**Picking a crystal from crystals that contain palladium by its density**

This page records a search among 10 crystals that contain palladium for a density of 5.27 g/cm³ (tolerance 0.20 g/cm³). Calculations were done one by one with PBE in the unnamed code. The table below lists the mean atomic mass of each candidate, which was already known.

<table>
<tr><th>candidate</th><th>structure</th><th>mean atomic mass (u)</th></tr>
<tr><td>CuPd</td><td>CsCl type</td><td>84.98</td></tr>
<tr><td>SrPd2B3</td><td>Pma2</td><td>55.48</td></tr>
<tr><td>CePd2Si2</td><td>I4/mmm</td><td>81.83</td></tr>
<tr><td>PdB3</td><td>R-3m</td><td>34.71</td></tr>
<tr><td>Ti3PdSi</td><td>P4mm</td><td>55.62</td></tr>
<tr><td>Pd3C</td><td>Cu3Au type</td><td>82.82</td></tr>
<tr><td>PdOs3</td><td>Cu3Au type</td><td>169.28</td></tr>
<tr><td>ScPdC4</td><td>F-43m</td><td>33.24</td></tr>
<tr><td>TiPdBr3</td><td>P4mm</td><td>78.80</td></tr>
<tr><td>PdGe2</td><td>P6/mmm</td><td>83.89</td></tr>
</table>

In earlier results for crystals that contain palladium, the density is mostly higher when the mean atomic mass is higher. This trend guides the choice. I began with SrPd2B3 and got 7.29 g/cm³. To bring the value down I chose PdB3, with a lower mean atomic mass (34.71 u). It gives 6.31 g/cm³. Too high. I moved to ScPdC4, whose mean atomic mass is lower at 33.24 u, and got 5.20 g/cm³. That matches the target of 5.27 g/cm³ within the tolerance, so this crystal is the one, found after three runs.